Elk calculations with PBE guide the search. The target is a minimum direct gap of 2.54 eV for KAgBr2 (P-3m1), within 0.01 eV. We vary the pressure. Before these calculations we relax all structures with r2SCAN. We restrict the search to the settings we can compute, which are 0, 1, 2 and 3 GPa.

Run one uses 0 GPa and yields 2.37 eV. With the first run placed at the extreme end of the range and its result too low, the search could only move in one direction. 1 GPa was therefore tried next, giving 2.42 eV.

Fit a straight line to the last two points. It predicts the target at about 3.4 GPa. At 3 GPa, the nearest setting, we obtain 2.53 eV. We are within the tolerance now, and the search stops after three runs.